Searching zirconium-doped crystals that contain oxygen for a target change in volume per atom

Which of 12 zirconium-doped crystals that contain oxygen has a change in volume per atom of 1.697 %, within 0.100 %? We calculate the change in volume per atom candidate by candidate with PET-OMat-S+D3(BJ) in UPET 0.3.1. We take the distance to the site's neighbours of each candidate from earlier calculations and collect it in the table below.

| candidate | crystal structure | defect | mean distance to neighbours (Å) |
|---|---|---|---|
| TiSiO4 | Pnc2 | Zr-doped, cell of 24 atoms | 2.08 |
| ScIn3O6 | R3 | Zr-doped, cell of 40 atoms | 2.13 |
| Na3VO4 | I-42m | Zr-doped, cell of 32 atoms | 1.97 |
| K2TaNbO6 | Pm | Zr-doped, cell of 40 atoms | 2.10 |
| In2Si2O7 | C2/m | Zr-doped, cell of 44 atoms | 2.11 |
| K2NbBiO6 | Fm-3m | Zr-doped, cell of 40 atoms | 2.11 |
| ScAl3O6 | R3 | Zr-doped, cell of 40 atoms | 2.12 |
| La2O3 | P-3m1 | Zr-doped, cell of 30 atoms | 2.26 |
| Ta2O5 | Pbam | Zr-doped, cell of 28 atoms | 2.03 |
| GaInO3 | R32 | Zr-doped, cell of 40 atoms | 2.13 |
| LuYO3 | P3m1 | Zr-doped, +1% biaxial strain in the (0001) plane, cell of 30 atoms | 2.10 |
| KLiNb2O6 | C2 | Zr-doped, cell of 30 atoms | 2.09 |

Among zirconium-doped crystals that contain oxygen, a larger distance to the site's neighbours has mostly gone together with a smaller change in volume per atom in earlier results, and the search makes use of this.

For Zr-doped ScIn3O6, the first candidate, we obtain a change in volume per atom of 0.468 %. This is too low, so we take a crystal with a smaller distance to the site's neighbours next: Zr-doped TiSiO4, whose distance to the site's neighbours is 2.08 Å. It gives 2.676 %. This is too high, so we take a crystal with a larger distance to the site's neighbours next: Zr-doped ScAl3O6, whose distance to the site's neighbours is 2.12 Å. It gives 0.338 %. Since the result is too low, we go to a smaller distance to the site's neighbours: Zr-doped K2TaNbO6, at 2.10 Å, gives 1.728 %. The value meets the target of 1.697 % within the tolerance, so this crystal is the one we want.